## Formation energy across crystals of space group C2/c: locating a target value

The question is which of 16 crystals of space group C2/c has a formation energy of -1.368 eV/atom, within 0.100 eV/atom. The formation energy is calculated with PBE in VASP, one candidate at a time. Known values of mean atomic mass for the candidates are as follows.

```
candidate	mean atomic mass (u)
HfNbC2	74
NaInSi2O6	29
MgTiO3	24
ScAlGaN3	31
Y2Fe3SiGe4	66
HoFe8Pb3	103
LiAuSe2	90
La2VOs2B2	104
SnO2	50
Cu2Te	85
Nb2O5	38
LiAlSi2O6	19
Er2Co3Ge5	87
BaCuAgO2	68
Ho2Mn2In	111
Al2Ni	38
```

Among crystals of space group C2/c, a higher mean atomic mass mostly goes with a higher formation energy, according to earlier results. The search uses this trend to pick the next candidate. Calculation starts with HoFe8Pb3, whose formation energy comes out at 0.307 eV/atom. With the result above the target, the search moves to a lower mean atomic mass and takes SnO2 (50 u), which gives -1.383 eV/atom. With this result the crystal sought is found, and no further candidates are examined.